### Choosing a crystal with a set shear modulus from a group of crystals of space group Imm2

Among 9 crystals of space group Imm2, the aim was to find one with a shear modulus of 45 GPa, within 1 GPa. Each candidate was calculated separately with PET-OMat-S in UPET.

From earlier calculations, the volume per atom of every candidate was already known. These values are listed below.

| candidate | volume per atom (Å³) |
|---|---|
| Hg7SeS6 | 27.5 |
| Al3In2AsP4 | 23.4 |
| Ga2InSb3 | 32.1 |
| Ga4InSb2As3 | 27.4 |
| Ga2Se2S | 25.4 |
| AlCuPt | 13.8 |
| CrOsW2O12 | 13.9 |
| Ga3AsP2 | 21.8 |
| Ga3BiSbP | 27.8 |

Earlier results for crystals of space group Imm2 showed that those with a larger volume per atom mostly had a lower shear modulus, and this was used to guide the choice of candidates.

I started with Ga2Se2S, which gave 20 GPa.

Since the result was below the target, I moved to a smaller volume per atom and took Ga3AsP2 (21.8 Å³). This gave 45 GPa.

Since this was close enough to 45 GPa, this crystal was the one looked for and the search ended after two runs.